## A screen of bismuth-doped crystals by substitution energy

The question here is which of 13 bismuth-doped crystals reaches a substitution energy of 1.58 eV, within 0.30 eV. Candidates are calculated one after the other with PET-OMat-S, using UPET. Previous calculations provide the distance to the site's neighbours of each candidate. They are summarised in the table below.

```
candidate    crystal structure                      defect  mean distance to neighbours (Å)
MnCd3Te4                  Pmm2  Bi-doped, cell of 32 atoms                           2.8402
Si4Ge                     Imma  Bi-doped, cell of 30 atoms                           2.6597
Hf2Ti5N7                  C2/m  Bi-doped, cell of 28 atoms                           2.3729
ZnCdSnO4                  Pmma  Bi-doped, cell of 28 atoms                           2.2810
MgMnTeSe                    Cm  Bi-doped, cell of 32 atoms                           3.0075
CdHg2Te3                  P3m1  Bi-doped, cell of 24 atoms                           2.8622
HfO2                    P2_1/c  Bi-doped, cell of 24 atoms                           2.2937
ZrSi2Ge3N8                Imm2  Bi-doped, cell of 28 atoms                           2.2238
Pb6Te5Se                 P-3m1  Bi-doped, cell of 36 atoms                           3.1233
MgMn2Te3                 P-3m1  Bi-doped, cell of 36 atoms                           3.1968
Mg2Cd2Te3Se               Amm2  Bi-doped, cell of 32 atoms                           2.8662
SiGeSn                    P3m1  Bi-doped, cell of 24 atoms                           2.8405
HfSi2SnO8                I-4m2  Bi-doped, cell of 36 atoms                           2.0750
```

Among bismuth-doped crystals, earlier results suggest that the substitution energy mostly falls as the distance to the site's neighbours rises. The search uses this to choose the next candidate.

The search starts with Bi-doped HfSi2SnO8, whose substitution energy turns out to be 8.82 eV.

The last result is too high, so a crystal with a larger distance to the site's neighbours is next: Bi-doped CdHg2Te3, whose distance to the site's neighbours is 2.8622 Å. It gives 1.13 eV.

By a linear estimate from the last two results, the target corresponds to a distance to the site's neighbours near 2.8161 Å. The closest remaining candidate is Bi-doped MnCd3Te4 (2.8402 Å), which yields 1.59 eV.

The search stops here, since this crystal is the one that was looked for.